Finding the thickness of a hydrogen-capped film with (11-20) faces at which SiGe (wurtzite) reaches a target minimum direct gap

Calculations with PBE in GPAW are used to find the thickness of a hydrogen-capped film with (11-20) faces that brings the minimum direct gap of SiGe (wurtzite) to 1.679 eV, within 0.060 eV. Calculations can be done at 5.9, 7.9, 9.9 and 11.9 Å and at no other setting.

Starting at 5.9 Å, the result is 2.537 eV. A value that is too high at the outermost setting leaves a single direction open. The search therefore continues with 7.9 Å and obtains 2.042 eV.

Since the last step fell short, the next run goes further, to 11.9 Å, and gives 1.423 eV. The target is bracketed by the runs at 7.9 Å and 11.9 Å. A run at 9.9 Å, in between, gives 1.680 eV. This is within the tolerance, and the search ends.